Using MACE-MPA-0 in MACE, we calculate the longitudinal speed of sound of 12 crystals of three elements one after another until one reaches 4.681 km/s within 0.200 km/s.

For each candidate, the mean nearest-neighbour distance is known from earlier calculations and appears in the table below.

```
candidate     structure  mean nearest-neighbour distance (Å)
Pd4Se5S3             R3                                2.383
CoNi6Cu          P4/mmm                                2.484
CuPdSn2            P3m1                                2.678
BaMg2As2          P-3m1                                2.846
Ti7TaC4             R3m                                2.104
Zr2ZnPt            P4mm                                2.824
HfNb5N6           P-6m2                                2.223
ScAl2N3              Cc                                1.921
CuAuSn2            Pnnm                                2.716
TiNbS4             Cmmm                                2.404
ZnNi2Pt3           C2/m                                2.625
LaPtBi     half-Heusler                                3.008
```

The choice follows a trend from earlier results for crystals of three elements: those with a larger mean nearest-neighbour distance mostly show a lower longitudinal speed of sound. A first calculation for HfNb5N6 gives 7.977 km/s. This is too high, so we turn to a crystal with a larger mean nearest-neighbour distance: BaMg2As2, with 2.846 Å, gives 4.788 km/s. With this result, the search finds the crystal that matches the target of 4.681 km/s.